Target Fermi velocity of InPd (CsCl type): scan over pressure

At which pressure does the Fermi velocity of InPd (CsCl type) come to 10.63 ×10⁵ m/s, within 0.04 ×10⁵ m/s? Runs with PBEsol in FLEUR were made to find out. No runs were possible between or beyond the listed settings, which were 0, 3, 6 and 9 GPa.

The search began at 0 GPa, which gave 10.03 ×10⁵ m/s.

With the first run already at the end of the available settings and its result too low, only one side was left to search. The run at 6 GPa followed and gave 10.62 ×10⁵ m/s. This was close enough to 10.63 ×10⁵ m/s, and the search was closed after two runs.